Ba2TaBiO6 (C2/m): which biaxial strain in the (001) plane gives a volume per atom of 15.717 Å³, to within 0.020 Å³? Calculations with PET-OMAD-S in UPET should answer this. Calculations are limited to the settings -1, -0.5, 0, +0.5 and +1 %.

Began at 0 % and got 15.567 Å³. +1 % next, because the value is too low and stretching a crystal usually gives it more volume. Result: 15.724 Å³. This is close enough to 15.717 Å³, so the search ends here, after two runs.